### Finding a match in effective electron mass among crystals of four elements

Here's a search through 15 crystals of four elements for an effective electron mass of 0.571 mₑ (tolerance 0.040 mₑ). Each effective electron mass is a PBE calculation in FLEUR, done one candidate at a time. For the geometries, I used structures that had already been relaxed with PBEsol, a different method. For each candidate, the minimum direct gap is already available from earlier calculations:

```
candidate  structure  minimum direct gap (eV)
YSc2InN4      I4/mmm                      0.7
LaLuAl2O6        R32                      5.0
Sc2AlInN4       Pmm2                      1.5
TiSnPb2O6      Fm-3m                      2.6
RbLiMgF4      P4/mmm                      5.7
Sr2HfGeO6      Fm-3m                      4.7
YSc2InN4       I-4m2                      0.8
ScGaInN3        P3m1                      1.8
AlBSbAs          R3m                      1.2
SrLa2SnO6     P2_1/c                      1.9
BaCaFeH6       F-43m                      1.4
AlB2PN2        I-4m2                      1.2
YSc2InN4        P4mm                      0.4
Y2ScAlN4       P-42m                      0.9
ZnPbSeS         P3m1                      1.6
```

Earlier results for crystals of four elements show that a larger minimum direct gap mostly goes with a larger effective electron mass, so that's a useful guide for picking the next candidate.

1. Starting with TiSnPb2O6, the calculated effective electron mass is 0.291 mₑ.
2. The value falls short, so the search moves to a larger minimum direct gap. Sr2HfGeO6, with 4.7 eV, comes out at 0.378 mₑ.
3. That's below the target. Next is RbLiMgF4, whose minimum direct gap is larger at 5.7 eV, and it gives 0.573 mₑ.

This one meets the target of 0.571 mₑ, so the search ends here after three runs.